Crystals that contain phosphorus: matching a target density

Which of 13 crystals that contain phosphorus has a density of 5.6 g/cm³, within 0.2 g/cm³? Each candidate is calculated in turn. The calculations use AM05 in VASP.

The mean atomic mass of every candidate is already known. It is listed below.

| candidate | structure | mean atomic mass (u) |
|---|---|---|
| NbP | P6_3/mmc | 62 |
| MgSiP2 | I-42d | 29 |
| GaP | wurtzite | 50 |
| YP | rock salt | 60 |
| Al3AsP2 | P3m1 | 36 |
| LaMnPO | P4/nmm | 60 |
| GaInP2 | R-3m | 62 |
| CaNi2P2 | I4/mmm | 44 |
| La2Be3P4 | P-6m2 | 48 |
| Nb2AsP | Cm | 73 |
| SrPbP | P-6m2 | 109 |
| LaNi2P2 | I4/mmm | 64 |
| AlGa4P5 | I-4m2 | 46 |

Earlier results for crystals that contain phosphorus show a trend. Those with a higher mean atomic mass mostly have a higher density. This guides the choice. The rule applies only to crystals that contain phosphorus.

First candidate: SrPbP. The calculation gives 6.3 g/cm³. Too high. The next pick is LaNi2P2, whose mean atomic mass is lower, at 64 u. The result is 7.1 g/cm³. With LaNi2P2, the result drifted away from the target. So the mean atomic mass is only a rough guide. The search goes on. To bring the result down, AlGa4P5 was tried, having a lower mean atomic mass of 46 u. It gives 3.8 g/cm³. Too low. The next pick is NbP, whose mean atomic mass is higher, at 62 u. The result is 5.5 g/cm³. With 5.5 g/cm³, NbP is close enough to 5.6 g/cm³. The search ends here.